Finding the strain along [100] under uniaxial stress that gave BaH2 (Pnma) a set transverse strain

Goal: a transverse strain of -0.210 % (within 0.050 %) for BaH2 (Pnma), to be reached by adjusting the strain along [100] under uniaxial stress. All runs used optB88-vdW in SIESTA 5.4.2. The runs were limited to -2.4, -1.2, +1.2 and +2.4 %. No other settings were possible.

The series began at -2.4 %, with a result of 0.525 %. Result too high. Because a crystal that is stretched in one direction usually shrinks across it, the search moved to +1.2 %, which returned -0.245 %. This result was close enough to the target of -0.210 %, within the tolerance, and the search was finished.